# Electron affinity across films that contain sulfur: searching for a target value

The question is which of 15 films that contain sulfur has an electron affinity of 4.9 eV, within 0.1 eV. The electron affinity is calculated with PBEsol in GPAW, one candidate at a time. Previous calculations have already provided the band gap of all candidates, as shown here:

```
candidate	crystal structure	film	band gap (eV)
ZnGa2TeS3(101)	–	9 Å, Te at the surface	1.468
AlGaS3(010)	Cm	5.4 Å	1.716
GaInTeS(100)	Pmn2_1	8.2 Å	0.474
MgZn2HgS4(11-20)	P3m1	3.9 Å	2.449
ZnHgSeS(11-20)	P3m1	6.0 Å	1.622
Al2CS(11-20)	P3m1	3.4 Å	1.816
GaCuTeS(11-20)	R3m	7.9 Å	0.711
Na3AsS4(001)	I-43m	7.0 Å	2.120
Cd3Se2S(010)	Imm2	6.4 Å	1.598
MgZn3SeS3(010)	Cm	5.8 Å	2.694
AlPS4(100)	I-4	5.5 Å	2.787
Zn3SeS2(100)	Imm2	3.9 Å	2.695
Zn2CdS3(110)	Cmc2_1	5.8 Å	2.355
Cd5SeS4(100)	Imm2	8.3 Å	1.577
RbSO2F(001)	P2_1/m	20.4 Å	4.007
```

Earlier results for films that contain sulfur show that those with a larger band gap mostly have a smaller electron affinity. That is a useful guide when choosing the next candidate.

Starting with Zn2CdS3(110), the result is 3.7 eV. To bring the value up, the next candidate needs a smaller band gap. That is GaCuTeS(11-20), with 0.711 eV, which gives 4.1 eV. That is too low, so the next candidate should have a smaller band gap: GaInTeS(100), with 0.474 eV. It gives 4.9 eV. So this crystal is the one, found after three runs.